The aim is to find the share of N replaced by C at which the lattice parameter a of Nb2N (P-31m) reaches 5.37 Å, within 0.01 Å. Calculations with PBE in VASP are used. Calculations are available only at 0, 33.3, 66.7 and 100 %.

The run at 0 % comes first and gives 5.34 Å.
With the value of the first run too low at the extreme setting, the search can proceed in one direction only. It continues with 66.7 %, giving 5.42 Å.
A linear estimate from the last two runs gives about 25 %. The closest setting available is 33.3 %, which yields 5.38 Å.
With the target of 5.37 Å met within tolerance, no further run is needed. The search took three runs.